# Adjustment of biaxial strain in the (001) plane to reach a set volume per atom for Al2GaAs3 (Imm2)

Calculations with PET-MAD-S 1.6 in UPET were used to find at which biaxial strain in the (001) plane the volume per atom of Al2GaAs3 (Imm2) came to 23.458 Å³, within 0.050 Å³. The available settings were limited to 0, +1, +2 and +3 %, and no runs were made at other values.

The run at 0 % came first and gave 22.894 Å³. The value so far was too low. Since stretching a crystal usually gives it more volume, the next run used +1 %, which gave 23.129 Å³. The straight line through the two most recent results crossed the target near +2.4 %. At +2 %, the nearest available setting, the result was 23.359 Å³. The last step had gone the right way but not far enough, so the next run was made further on, at +3 %. It gave 23.585 Å³. +2 % and +3 % were neighbouring settings, and the target of 23.458 Å³ lay between their results, but neither result was within the tolerance. The closer one came from +2 %, with 23.359 Å³. A straight line between the two results reached 23.458 Å³ at about +2.4 %.